Candidates come from a set of 13 films with (11-20) faces, and PBE calculations in SIESTA give the maximum atomic spin moment of each in turn until one reaches 3.029 μB, within 0.090 μB.

The following table lists the density of states near the Fermi level for each candidate, taken from earlier calculations.

```
candidate,crystal structure,film,DOS within 0.2 eV of the Fermi level (states/eV per atom)
TiIn(11-20),WC type,7.7 Å,1.170
TaFeN2(11-20),P-6m2,5.9 Å,0.728
Co2Ni3Cu2(11-20),R3m,6.2 Å,1.174
CrNiTeSe(11-20),–,"8 Å, Se at the surface",0.724
NiAg(11-20),WC type,6.8 Å,1.213
FeCuSe2(11-20),P3m1,5.9 Å,0.511
NaFeO2(11-20),R-3m,4.6 Å,0.388
CoNiPd(11-20),P3m1,5.3 Å,1.241
CoNiCu(11-20),P3m1,6.3 Å,1.133
FeNi2Pt(11-20),P-6m2,7.9 Å,1.102
CoRh(11-20),R-3m,5.3 Å,1.255
FePd(11-20),R-3m,8.2 Å,0.866
FeCo(11-20),WC type,3.7 Å,1.135
```

The search draws on earlier results for films with (11-20) faces, which show that a higher density of states near the Fermi level mostly comes with a smaller maximum atomic spin moment.

We start with CoRh(11-20), which gives 2.086 μB. Since the value is too low, the next choice is FePd(11-20), with a lower density of states near the Fermi level of 0.866 states/eV per atom. The calculation returns 3.165 μB. The result lies above the target. We move to a higher density of states near the Fermi level and take FeNi2Pt(11-20) (1.102 states/eV per atom), which yields 3.144 μB. To bring the result down toward the target, we choose a higher density of states near the Fermi level: FeCo(11-20) with 1.135 states/eV per atom, giving 3.030 μB. This crystal matches the target of 3.029 μB, so no further candidate is needed.